## How to tune the mean nearest-neighbour distance of MgZn2O3 (Cm) through the share of Zn replaced by Cd

Here we search for the share of Zn replaced by Cd that gives MgZn2O3 (Cm) a mean nearest-neighbour distance of 2.032 Å, to within 0.005 Å. The calculations are done with SevenNet-l3i5, using SevenNet. The settings available to us are limited to 0, 25, 50, 75 and 100 %, so the search has to stay within these values.

Our first calculation is at 25 %, and the result is 2.012 Å. So far the value is too low. To learn which way to move, we need a second point, and we take it at 0 %. The result is 1.994 Å.

A straight line through the last two runs reaches the target at about 53 %. The nearest setting available is 50 %, and it gives 2.031 Å. Because this is within the tolerance, the search is finished after three runs.